Here it is shown how the share of Pt replaced by Ni can be found at which the Young's modulus of PtAs2 (Pa-3) equals 127.90 GPa to within 3.00 GPa. Each run is a calculation with PET-OMat-S in UPET. Runs are restricted to a fixed set of settings, namely 0, 25, 50, 75 and 100 %.

At 50 %, the first run gives 157.65 GPa. The result is too high, but with only one run it is not known which way the setting should be changed. A second run is therefore made at 75 %, and 139.40 GPa is obtained.

The next setting is found with a straight line through the last two runs, which meets the target at about 91 %. At 100 %, the nearest setting available, a value of 129.13 GPa is obtained. The target is therefore met within the tolerance, and the search ends here after three runs.